MoB (I4_1/amd): reaching a set mean nearest-neighbour distance by adjusting pressure

The aim of this search is the pressure that brings the mean nearest-neighbour distance of MoB (I4_1/amd) to 2.0715 Å within 0.0006 Å. All runs use PBEsol in VASP. I can only run calculations at the following settings: 0, 2, 4 and 6 GPa.

I started at 0 GPa, which gives 2.0830 Å.
The value so far was too high. Since pressure usually brings the atoms closer together, I moved to 4 GPa, on the side this points to, and obtained 2.0752 Å.
From a straight line through the two most recent points, the target should be near 5.9 GPa. Running at 6 GPa, the closest available setting, gives 2.0715 Å.
This meets the target: at 6 GPa the result is 2.0715 Å, after three runs in total.